We want to find the share of Se replaced by Te at which PdBiSe (P2_13) has a lattice parameter a of 6.4240 Å, to within 0.0100 Å. The calculations use PBEsol in VASP 6.6.1. In this set of calculations, runs are possible at 0, 25, 50, 75 and 100 % and nowhere in between.

Our first calculation is at 100 %, and it gives 6.6475 Å. We started at the edge of the range and landed too high. From here the search can only go one way, so we try 50 %. This gives 6.5418 Å. Still short of the target, so we push on to 0 %, which gives 6.4251 Å. That is within the tolerance, so the search ends here after three runs.